## Finding the pressure that gives LiLaTi2O6 (I-42m) the volume per atom we want

Here we're looking for the pressure that gives LiLaTi2O6 (I-42m) a volume per atom of 11.20 Å³, within 0.02 Å³. The calculations are done with PBE in VASP 6.6.1. We can only run it at 0, 1.5, 3 and 4.5 GPa, so those are the settings to pick from.

Our first run is at 0 GPa, and it comes out at 11.51 Å³.

The value so far is too high, and we know that pressure lowers the volume per atom. That points us to 1.5 GPa, which gives 11.40 Å³.

The linear estimate from the last two runs puts the target at about 4.2 GPa. At 4.5 GPa, the nearest option, we get 11.20 Å³.

That lands inside the tolerance around the target of 11.20 Å³, so we stop.